### Searching crystals that contain phosphorus for a target longitudinal speed of sound

We look among 11 crystals that contain phosphorus for a longitudinal speed of sound of 6.7 km/s, within 0.1 km/s. The longitudinal speed of sound is computed for a single candidate at a time, using PET-MAD-S 1.6 in UPET 0.3.1.

Here are the candidates with their mean atomic mass, which is already known.

```
candidate   structure  mean atomic mass (u)
TaRuP2           Pmm2                 85.99
TaNbP2            P-6                 83.95
Nb2AsP           Imm2                 72.93
Ga5As4P         I-4m2                 67.93
Al3AsPN          Imm2                 33.47
MgCuP          P4/nmm                 39.61
AlGa3Sb2P2       P3m1                 67.70
NaMgP          P4/nmm                 26.09
SrPdP        P6_3/mmc                 75.00
Ga2AsP            R3m                 61.34
Sr2AuP        Heusler                100.80
```

For crystals that contain phosphorus, earlier results point one way. When the mean atomic mass is higher, the longitudinal speed of sound is mostly lower. That helps decide which candidate to try.

For MgCuP, the first candidate, the longitudinal speed of sound is 6.0 km/s. To bring the value up, we need a lower mean atomic mass. NaMgP has 26.09 u and gives 6.7 km/s. This crystal is the one that was sought, and the search stops.